Task: among 9 crystals of three elements, find one with a Debye temperature of 410.42 K (tolerance 8.00 K). Method: PBE, in SIESTA, one candidate per run.

Volume per atom of the candidates, from earlier calculations:

| candidate | structure | volume per atom (Å³) |
|---|---|---|
| NbNiSi | half-Heusler | 15.290 |
| TaNiSi | half-Heusler | 15.236 |
| HfNiSi | half-Heusler | 16.117 |
| VNiSi | half-Heusler | 13.748 |
| Na2Sn2O3 | R-3m | 19.256 |
| Sc3AlN4 | Cmmm | 10.846 |
| ZrSO | P2_13 | 15.797 |
| Ti2ZnSn | Pmmm | 17.602 |
| ZrCu2Hg | Heusler | 16.157 |

Earlier results for crystals of three elements show that those with a larger volume per atom mostly have a lower Debye temperature. This guides the choice among the candidates. The first candidate is NbNiSi. Its Debye temperature: 451.20 K. Too high, so a crystal with a larger volume per atom is next: ZrSO, with volume per atom 15.797 Å³. It gives 432.58 K. Linear estimate from the last two results: volume per atom about 16.400 Å³. Closest remaining candidate: ZrCu2Hg, at 16.157 Å³. Result: 312.70 K. Since the last result is too low, the next candidate has a smaller volume per atom: HfNiSi, at 16.117 Å³, giving 415.98 K. This crystal is the one sought, and the search ends.